### Finding the biaxial strain in the (010) plane that gives NbPb2SbO6 (Amm2) a set band gap

Using PBE in VASP, we searched for the biaxial strain in the (010) plane giving a band gap of 1.807 eV for NbPb2SbO6 (Amm2), to within 0.010 eV. The search was limited to the settings for which runs were possible, namely -1, 0, +1 and +2 %.

The search began at 0 %, with a result of 1.655 eV.
The result fell short of the target. To find the direction, a second run followed at +1 %, which gave 1.801 eV.
This was within the tolerance, and the search ended after two runs.